The question is at which biaxial strain in the (001) plane the strain normal to the plane of TiMoN (I4_1md) reaches 1.441 %, to within 0.200 %. Calculations with SevenNet at the SevenNet-l3i5 level are used to answer it. Calculations are, however, available only at -1.6, -0.8, +0.8 and +1.6 %, so the answer must be drawn from these settings alone.

We begin at +1.6 %, which gives −1.567 %. It is known that a crystal that is stretched in a plane usually gets thinner across it. As the result obtained so far is too low, the search moves accordingly to −0.8 %, where the value is 0.731 %. Drawing a straight line through the two most recent results, one expects the target at roughly −1.54 %. At −1.6 %, the nearest available setting, the value is 1.456 %. This agrees with the target of 1.441 % to within the tolerance, and the search ends after three runs.